Which of 12 crystals of space group P-4m2 has a longitudinal speed of sound of 6.290 km/s, within 0.100 km/s? Candidates are calculated one after another with PBEsol, run in the unnamed code.

Listed below is the mean atomic mass of each candidate, known beforehand.

| candidate | mean atomic mass (u) |
|---|---|
| Ga3CuP2Se2 | 61.6 |
| ZnSiP2 | 38.9 |
| Mg2ZnCdO4 | 36.3 |
| Sr2CdSe2F2 | 69.1 |
| ZrTiCo2As2 | 67.8 |
| GaIn3As2N2 | 74.0 |
| ZrTiCo2Sb2 | 83.4 |
| In3AgAs2Se2 | 95.0 |
| Ti2Pt2SiGe | 97.8 |
| NbV5Ni2 | 58.1 |
| Si3Ge | 39.2 |
| WSiC2 | 59.0 |

Previous results for crystals of space group P-4m2 indicate that a higher mean atomic mass mostly comes with a lower longitudinal speed of sound. Candidates were chosen with this in mind.

ZnSiP2 is calculated first. Its longitudinal speed of sound comes out as 6.910 km/s.

The result is too high, so a crystal with a higher mean atomic mass is taken next: NbV5Ni2, with 58.1 u. It gives 6.741 km/s.

Too high. Next comes ZrTiCo2As2, whose mean atomic mass is higher (67.8 u). Result: 6.305 km/s.

ZrTiCo2As2 meets the target of 6.290 km/s with 6.305 km/s, after three runs.